There are 13 films with (10-10) faces that contain aluminium to choose from. We want one with a work function of 4.111 eV, give or take 0.040 eV. Each candidate is calculated in turn with PBEsol in VASP.

The mean nearest-neighbour distance of every candidate is already known from earlier calculations. Here they are.

```
candidate          crystal structure                     film  mean nearest-neighbour distance (Å)
AlIn2P3(10-10)                 P-3m1                    6.5 Å                                2.531
Al3Pt2(10-10)                      –  11 Å, Al at the surface                                2.481
HfAlNi(10-10)                  P-62m                   11.8 Å                                2.511
AlNi(10-10)                     R-3m                    6.2 Å                                2.408
AlIr2Si2(10-10)                P-3m1                    7.1 Å                                2.374
Al9Cu7Ru2(10-10)                   –   7 Å, Ru at the surface                                2.460
Al2CdPt(10-10)                 P-3m1                    3.6 Å                                2.515
Ti4Al2CN(10-10)                P-3m1                    5.2 Å                                2.199
Al2NiCu2Sn(10-10)                  –   7 Å, Sn at the surface                                2.470
Al(10-10)                        hcp                    4.9 Å                                2.733
AlCo(10-10)                     R-3m                    3.9 Å                                2.339
ZrAl2(10-10)                P6_3/mmc                   13.7 Å                                2.739
Al2Cu(10-10)                   P-3m1                    9.8 Å                                2.471
```

Earlier results for films with (10-10) faces that contain aluminium show a pattern. Those with a larger mean nearest-neighbour distance mostly have a smaller work function. This guides the choice of the next candidate. For ZrAl2(10-10), the first candidate, the work function is 3.884 eV. The result is below the target. We turn to a crystal with a smaller mean nearest-neighbour distance: Al(10-10), at 2.733 Å. Its result is 4.116 eV. So the search has found its crystal. It took two runs.